# Setting the density of SiGe (Pmma) by varying the biaxial strain in the (100) plane

For SiGe (Pmma), we look for the biaxial strain in the (100) plane that brings the density to 3.78 g/cm³, within 0.01 g/cm³. The runs are done with r2SCAN+rVV10 in VASP. Runs can only be done at -2.4, -1.2, 0, +1.2 and +2.4 %. Nothing in between is available.

The first run, at 0 %, gives 3.93 g/cm³. So far the result is too high. It is known that stretching a crystal usually lowers its density. This points to +2.4 % as the next setting, and it gives 3.78 g/cm³. That is close enough to the target of 3.78 g/cm³, so the search stops here after two runs.